## The hunt through crystals that contain aluminium for a given effective hole mass

To find which of 15 crystals that contain aluminium reaches an effective hole mass of 0.620 mₑ, to within 0.060 mₑ, the candidates go through LDA calculations in CP2K one at a time.

Earlier calculations give the band gap of each candidate, as listed below.

| candidate | band gap (eV) |
|---|---|
| Al2GaBAs4 (Pmm2) | 0.697 |
| AlGa3In2P6 (C2) | 1.446 |
| Al4Sb3As (P-43m) | 0.797 |
| Al4AsP3 (P3m1) | 1.599 |
| ScAlP2 (P3m1) | 1.514 |
| AlIn3N4 (Pc) | 0.545 |
| Al3GaIn2N6 (Cm) | 1.792 |
| AlGa2In2P5 (R3m) | 0.816 |
| Al5SbAs2P2 (R3m) | 0.304 |
| Sc2AlGa4InAs8 (Pm) | 0.503 |
| AlPO4 (Pnma) | 5.683 |
| Al2GaIn2Sb5 (Imm2) | 0.430 |
| Al2In2BN5 (R3m) | 0.938 |
| Al6AsP5 (P-4m2) | 1.339 |
| ZrAl2O5 (Cmcm) | 4.736 |

Within crystals that contain aluminium, earlier results link a larger band gap to a larger effective hole mass in most cases. That link steers the choice. First up is AlPO4, which gives 1.711 mₑ. The value is above the target, so the next choice is Al3GaIn2N6, with a smaller band gap of 1.792 eV, and it gives 0.624 mₑ. This crystal meets the target, and the search stops here.